We want the biaxial strain in the (110) plane at which VAlFe2 (Heusler) has a strain normal to the plane of −1.08 %, within 0.20 %. To find it, runs are made with SevenNet-l3i5 in SevenNet. Calculations can be run only at the following settings: -2, -1, +1 and +2 %.

A first calculation at +2 % yields −2.33 %.

The current value is too low. It is known that a crystal that is stretched in a plane usually gets thinner across it, so the appropriate next step is −1 %, for which the value is 1.21 %.

The last two points, joined by a straight line, reach the target at about +0.9 %. The closest available setting, +1 %, gives −1.19 %.

Since this is close enough to −1.08 %, the search ends at this point.